At which pressure does the mean nearest-neighbour distance of MnZnAlCu (P4mm) reach 2.52 Å, within 0.01 Å? Calculations with PBE in VASP answer this question. At present, runs can be set up at 0, 4, 8 and 12 GPa only.

A first run at 8 GPa results in 2.55 Å.

It is known that pressure usually brings the atoms closer together. As the current value is too high, the next setting is 12 GPa, and it gives 2.52 Å. That is close enough to 2.52 Å, so the search stops after two runs.